Goal of this search: a volume per atom of 13.9 Å³ for Si3SnC2 (P3m1), with a tolerance of 0.1 Å³. The setting varied is pressure. Calculations use rev-vdW-DF2 in VASP. The choice of settings is fixed. Calculations can be done at 0, 2, 4 and 6 GPa, and at no other values.

Run one is at 0 GPa. It yields 15.2 Å³. We know that pressure lowers the volume per atom. The current value is too high. This points to 4 GPa as the next setting. The result is 14.3 Å³.

By a straight line through the last two points, the target lies at about 5.8 GPa. The run at 6 GPa, the nearest setting, gives 13.9 Å³. It meets the tolerance. In total the search took three runs.